We search 14 crystals of space group Pnma for a minimum direct gap of 1.8 eV, within 0.2 eV. Each candidate is calculated in turn with HSE06@PBE in GPAW 26.7.0. The geometries used here come from a prior PBEsol relaxation.

The table below gives the known mean atomic mass for each candidate.

| candidate | mean atomic mass (u) |
|---|---|
| In2O3 | 55.5 |
| SrZrO3 | 45.4 |
| RbTlTe | 139.1 |
| SrHfO3 | 62.8 |
| SrF2 | 41.9 |
| BaCO3 | 39.5 |
| InF3 | 43.0 |
| Li2S | 15.3 |
| SrCaSi | 51.9 |
| CdBiS2Cl | 84.2 |
| BaI2 | 130.4 |
| SnTeO4 | 51.7 |
| YAlO3 | 32.8 |
| PbF2 | 81.7 |

Earlier data on crystals of space group Pnma show a trend. A higher mean atomic mass mostly comes with a smaller minimum direct gap.

We start with InF3, which gives 5.4 eV. This is too high. A crystal with a higher mean atomic mass is next: CdBiS2Cl, with 84.2 u. It gives 2.9 eV. To bring the value down, a crystal with a higher mean atomic mass is chosen. This is BaI2 (130.4 u), which gives 4.1 eV. Contrary to the rule of thumb, the result for BaI2 moved away from the target. The mean atomic mass is not the only factor here. We go on. To bring the value down, a crystal with a higher mean atomic mass is chosen. This is RbTlTe (139.1 u), which gives 1.9 eV. This meets the target of 1.8 eV. The search ends here.